We want to find the thickness of a film with (11-20) faces at which Cd2TeSe (R3m) attains a mean nearest-neighbour distance of 2.6483 Å, to within 0.0020 Å. This is done with a series of calculations using PBEsol in VASP. A run is possible at each of 4.5, 6.7, 8.9 and 11.1 Å, and these are the only settings we can use.

We begin at 6.7 Å, where the calculation yields 2.6416 Å.

So far the value is below the target. To learn which way to go, we make a second run at 4.5 Å, and it returns 2.6192 Å.

Since the value moved away from the target, we reverse and try 11.1 Å, which gives 2.6495 Å.

This meets the target of 2.6483 Å within the tolerance, and so the search is finished.